## Finding the strain along [0001] under uniaxial stress that gives GeC (P6_3mc) a chosen band gap

At which strain along [0001] under uniaxial stress does the band gap of GeC (P6_3mc) come to 2.45 eV, within 0.02 eV? We answer this with r2SCAN+D3(BJ)-ATM calculations in the unnamed code. We can run the calculation at -4.5, -3, -1.5 and 0 %, and at no other setting.

First run: at −4.5 %, the value is 1.99 eV. An extreme setting was tried first. The value there is too low. Only one direction is left open. Setting −1.5 % is run next. It yields 2.40 eV. Right direction, too small a step. The next run goes further, to 0 %. It returns 2.44 eV. The target of 2.45 eV is met within the tolerance. The search stops here.